## Finding the biaxial strain in the (001) plane that gives ZrHfO4 (P-4m2) a chosen band gap

We asked at which biaxial strain in the (001) plane the band gap of ZrHfO4 (P-4m2) reaches 4.31 eV, to within 0.02 eV, and answered this with PBE calculations in FLEUR MaX-R8.1. The geometries entering these calculations come from a prior relaxation with PBEsol. The setting can take only the values -2, -1, 0, +1 and +2 %, and no other values were available for the calculations.

At -2 %, the first calculation yields 4.35 eV. Because the first run was made at an extreme setting and its value came out too high, the search can move in one direction only. With -1 %, the result is 4.31 eV. This value is close enough to the target of 4.31 eV, and no further runs are needed.